We looked for the pressure that brings the mean nearest-neighbour distance of VC (rock salt) to 2.062 Å, with a tolerance of 0.002 Å, using GFN1-xTB in tblite 0.8.0. The calculations could be done at 0, 3, 6 and 12 GPa only.

At 3 GPa, the result is 2.053 Å. Since pressure usually brings the atoms closer together and our value was too low, it made sense to try 0 GPa next. That run gave 2.063 Å. This meets the target of 2.062 Å within the tolerance, which ends the search. Interpolated from our runs, the setting for exactly 2.062 Å is about 0.30 GPa.